Which of 14 crystals that contain gallium has a formation energy of −1.7250 eV/atom, within 0.0600 eV/atom? The formation energy is calculated for one candidate at a time, with r2SCAN in the unnamed plane-wave code.

The volume per atom of each candidate, known from earlier calculations, is listed in the following table.

| candidate | volume per atom (Å³) |
|---|---|
| GaInSbAs (P3m1) | 28.7 |
| GaAl3N4 (P-43m) | 10.7 |
| AlGa3SbP3 (Pmm2) | 22.3 |
| Al3GaSb3P (R3m) | 26.9 |
| Al4GaN5 (R-3m) | 8.5 |
| Ga4Sb3As (Amm2) | 27.3 |
| V3Ga3N8 (P-6) | 12.9 |
| Ga5SbAs4 (Imm2) | 23.9 |
| ScGaP2O8 (P-4) | 17.0 |
| AlGa2InSbAs3 (Pm) | 25.6 |
| GaInSb2 (C222) | 25.6 |
| Al4GaSb5 (I-4) | 29.3 |
| LiGaSeS (I2_12_12_1) | 21.6 |
| AlGaO3 (cubic perovskite) | 9.5 |

For crystals that contain gallium, earlier results indicate that the volume per atom and the formation energy mostly rise together. Candidates were therefore chosen on this basis. For the first candidate, AlGa3SbP3, a value of −0.4276 eV/atom is found. With the result too high, AlGaO3 is taken next, as its volume per atom of 9.5 Å³ is smaller. It gives −1.6882 eV/atom. The target of −1.7250 eV/atom is matched within the tolerance by this crystal, and the search was closed after two runs.